# Finding the right pressure for a target change in volume per atom in Cs2IF (R-3m)

My question here is simple: what pressure brings the change in volume per atom of Cs2IF (R-3m) to −23.3 %, give or take 0.7 %? To find out, I ran PBE calculations in Quantum ESPRESSO. Only the following settings could be computed: 1.5, 3, 4.5 and 6 GPa.

I started at 3 GPa and got −15.2 %. Since the value is too high and one run cannot show the direction, I added a run at 4.5 GPa. It gives −19.5 %.

By a straight line through the last two points, the target should lie around 5.8 GPa. At 6 GPa, the nearest setting, the result is −23.0 %. That result lies within the tolerance, so three runs were all it took.